The question is at which share of P replaced by As the density of GaAlP2 (P-4m2) reaches 3.24 g/cm³, within 0.06 g/cm³. We answer it with PBEsol calculations in VASP. Any run has to use one of 0, 25, 50, 75 and 100 %. Settings in between are not available.

Run one, at 25 %: 3.59 g/cm³.

This is above the target, and one run is not enough to know which way to move. At 50 % the result is 3.91 g/cm³.

Wrong direction. We switch to 0 % on the other side and get 3.25 g/cm³.

The result matches 3.24 g/cm³ within the tolerance, which ends the search after three runs.